This record addresses the following question: at which pressure does the volume per atom of MnTe (NiAs type) reach 20.956 Å³, within 0.050 Å³? The answer is determined by calculations with PBEsol in VASP. Calculations are available only at the following settings: 0, 0.5, 1 and 2 GPa.

The search begins at 2 GPa, where the result is 20.454 Å³. As pressure lowers the volume per atom, and the value obtained so far was too low, the search continued with 0.5 GPa. The result was 21.225 Å³. A linear estimate from the last two results places the target near 1.02 GPa. The closest setting, 1 GPa, gives 20.965 Å³. The result is close enough to 20.956 Å³, so no further runs are needed. The search took three runs.